# Finding the biaxial strain in the (0001) plane at which In6SbAs2P3 (P3m1) reaches a target volume per atom

We look for the biaxial strain in the (0001) plane at which In6SbAs2P3 (P3m1) has a volume per atom of 28.13 Å³. A difference of 0.03 Å³ is allowed. The runs use MACE-MPA-0+D3(BJ) in MACE. We can only run the calculation at -1.5, -1, -0.5 and 0 %. No other settings are available.

We start at −0.5 %. The result is 27.96 Å³. With the value too low, and knowing that stretching a crystal usually gives it more volume, we choose 0 %. This run gives 28.13 Å³. The result lies within the tolerance of the target value. We stop.